The goal is a lattice parameter a of 8.0693 Å for NaSbF6 (Fm-3m), give or take 0.0200 Å. The question is what pressure gets there. We use r2SCAN calculations in GPAW to find out. Runs were possible at a fixed set of settings only. These were 0, 1.5, 3 and 6 GPa.

The search begins at 0 GPa, with a result of 8.3230 Å. It is known that pressure usually shortens the lattice parameters. With the value too high, the search turns to 1.5 GPa. The result there is 8.1833 Å.

Draw a straight line through the last two points. It reaches the target near 2.7 GPa. At 3 GPa, the nearest option, the result is 8.0764 Å. That is within the tolerance, and the search ends.